### Identifying a crystal with a specified density among crystals of space group Cmmm that contain selenium

Which of 13 crystals of space group Cmmm that contain selenium has a density of 6.6 g/cm³, to within 0.1 g/cm³? To answer this, candidates are calculated one after another with r2SCAN, using VASP 6.6.1. The search can draw on the mean atomic mass, which is known for each candidate and listed below.

```
candidate,mean atomic mass (u)
BiSbSeO2,88
TeSe3,91
Ge4TeSe3,82
Mg5ZnSe6,55
Cd6Te5Se,116
Sc4TeSeO4,45
In4TeSeO4,73
Pb4TeSe3,149
ZrSnSe4,88
Mg3ZnTe2Se2,69
ZrHfSe4,98
HfTi2Pb3Se9,107
GaIn3Se4,91
```

Within crystals of space group Cmmm that contain selenium, earlier results suggest that the density is mostly higher where the mean atomic mass is higher. The candidates are chosen with this in mind.

The first candidate is Pb4TeSe3, whose density comes out as 8.0 g/cm³. Since the value exceeds the target, the next candidate was chosen with a lower mean atomic mass. This is Cd6Te5Se, at 116 u, and the result was 7.0 g/cm³. The last two results, taken on a straight line, point to a mean atomic mass of approximately 103 u. This is best matched among the remaining crystals by HfTi2Pb3Se9, with 107 u. The result was 6.6 g/cm³. This crystal meets the requirement, and the search is accordingly closed.